**Selection from crystals of space group R-3m by maximum zone-centre phonon frequency without LO shift**

Which of 13 crystals of space group R-3m has a maximum zone-centre phonon frequency without LO shift of 332 cm⁻¹, within 20 cm⁻¹? The maximum zone-centre phonon frequency without LO shift is calculated with PET-OMat-S in UPET, one candidate at a time. Values of bulk modulus for all candidates are available from previous calculations:

| candidate | bulk modulus (GPa) |
|---|---|
| Sc7InN8 | 192 |
| Zn6AsP3 | 67 |
| Al3Co2 | 126 |
| MnFe3 | 170 |
| CoCu | 169 |
| Pb5TeS4 | 47 |
| Hf2V4C5 | 233 |
| Rh4PbAs | 150 |
| In2TeS | 47 |
| HfCo3 | 156 |
| TiNb6N7 | 274 |
| Zr2Hf3N5 | 246 |
| Zr2FeNi3 | 127 |

Earlier results for crystals of space group R-3m show that a higher bulk modulus mostly comes with a higher maximum zone-centre phonon frequency without LO shift. This trend guides the choice of candidates.

The calculation for Zr2Hf3N5, chosen first, gives a maximum zone-centre phonon frequency without LO shift of 503 cm⁻¹. Since the value exceeds the target, a crystal with a lower bulk modulus is chosen next. This is MnFe3, at 170 GPa, which gives 323 cm⁻¹. This lies inside the tolerance, which identifies this crystal as the one sought.